## Finding the share of O replaced by S at which PaO2 (fluorite) reaches a chosen volume per atom

This part asks at which share of O replaced by S the volume per atom of PaO2 (fluorite) comes to 16.2 Å³, with a tolerance of 0.5 Å³. To answer this, calculations were run with MACE-MPA-0 in MACE. It should be kept in mind that runs are possible only at 0, 25, 50, 87.5 and 100 %.

A first run is made at 50 %, and it gives 18.4 Å³. This is too high, and one run alone does not show which way to go, so a second run is made at 0 %. It gives 13.7 Å³.

Following a straight line through the last two points, the target should be reached at about 27 %. At 25 %, the closest setting available, the result is 15.9 Å³. This meets the target of 16.2 Å³ within the tolerance, and the search ends.

For reference, the runs described so far are summarised below in the order in which they were done.

```
share replaced (%),volume per atom (Å³)
50,18.4
0,13.7
25,15.9
```